**Search among crystals that contain arsenic for a crystal with a prescribed volume per atom**

The question addressed was which of 11 crystals that contain arsenic attains a volume per atom of 26.9 Å³, within 0.2 Å³. The volume per atom was calculated successively for single candidates, using PBE+D3 with GPAW. The mean atomic mass, already known for each candidate, is listed in the following table.

```json
[
  {"candidate": "Ga2AsP", "structure": "P3m1", "mean atomic mass (u)": 61.34},
  {"candidate": "Ga3Sb2As", "structure": "Imm2", "mean atomic mass (u)": 87.94},
  {"candidate": "Al2AsP", "structure": "P3m1", "mean atomic mass (u)": 39.96},
  {"candidate": "In2AsP", "structure": "P3m1", "mean atomic mass (u)": 83.88},
  {"candidate": "Al2GaAs3", "structure": "Imm2", "mean atomic mass (u)": 58.08},
  {"candidate": "Al4SbAs3", "structure": "Amm2", "mean atomic mass (u)": 56.81},
  {"candidate": "AlIn2As3", "structure": "P3m1", "mean atomic mass (u)": 80.23},
  {"candidate": "Al2SbAs", "structure": "P3m1", "mean atomic mass (u)": 62.66},
  {"candidate": "Ga2AsP", "structure": "P-4m2", "mean atomic mass (u)": 61.34},
  {"candidate": "Ga4SbAs3", "structure": "Amm2", "mean atomic mass (u)": 78.18},
  {"candidate": "AlGaInAs3", "structure": "P3m1", "mean atomic mass (u)": 72.72}
]
```

Earlier results for crystals that contain arsenic show that those with a higher mean atomic mass mostly have a larger volume per atom. This is used to guide the choice of candidates. The search was started with Al2AsP. Its volume per atom was found to be 21.9 Å³. A result below the target was obtained, so AlGaInAs3 was selected, having a higher mean atomic mass of 72.72 u. The calculation gave 25.1 Å³. Since the last result was too low, a candidate with a higher mean atomic mass was taken. For In2AsP (83.88 u), 27.2 Å³ was obtained. A linear estimate from the last two results placed the target at a mean atomic mass of about 82.29 u. The nearest candidate left was AlIn2As3 (80.23 u), which gave 26.8 Å³. The target of 26.9 Å³ is thus met within the tolerance, and the search is concluded after four runs.